Among 12 crystals of space group P-3m1, I searched for one with a c-axis thermal expansion coefficient at 300 K of 7.18 ×10⁻⁶/K, within 1.00 ×10⁻⁶/K. The calculations used PET-OMAD-S in UPET, one candidate per run.

Each candidate's Debye temperature is known from earlier calculations, as follows:

| candidate | elastic Debye temperature (K) |
|---|---|
| NiCuSb2 | 277.9 |
| CaMg2Sb2 | 281.3 |
| Mg3Bi2 | 182.8 |
| WMoC2 | 683.3 |
| Hf2TiC3 | 579.3 |
| SrMg2Sb2 | 260.2 |
| Ga3Ni2 | 389.8 |
| TaNbC2 | 570.3 |
| Mg3As2 | 317.8 |
| In3Pd2 | 244.9 |
| Mg3Sb2 | 244.8 |
| Ti2TaC2N | 679.7 |

Earlier results for crystals of space group P-3m1 show that those with a higher Debye temperature mostly have a smaller c-axis thermal expansion coefficient at 300 K. I used that to choose among the candidates. The search began with Mg3Bi2. That gives 35.75 ×10⁻⁶/K. The result is above the target. I moved to a crystal with a higher Debye temperature, Hf2TiC3 with 579.3 K. It comes out at 8.90 ×10⁻⁶/K. The value is too high. Next came Ti2TaC2N, with a higher Debye temperature of 679.7 K. That gives 3.60 ×10⁻⁶/K. I stopped the search after three runs without a match. We were aiming for 7.18 ×10⁻⁶/K. The results and the search rule put the wanted Debye temperature between 579.3 K and 679.7 K. No candidate left untried has a Debye temperature in that window. The closest was Hf2TiC3, with 8.90 ×10⁻⁶/K.